The question considered here is the thickness of a hydrogen-capped film with (11-20) faces at which SiGe (wurtzite) attains a minimum direct gap of 2.5 eV, with a tolerance of 0.1 eV. Calculations with LDA, carried out in SIESTA, are used to answer it. The geometries were not optimized with the present method. They had been relaxed with r2SCAN in advance. Calculations are available only at 5.9, 7.9, 9.9 and 11.9 Å.

At 9.9 Å, the starting point, the calculation gives 1.8 eV. The value is too low, and one run alone does not indicate the direction of change. A second run at 5.9 Å is therefore made, giving 2.5 eV. The value is thus close enough to the target of 2.5 eV, and the search concludes.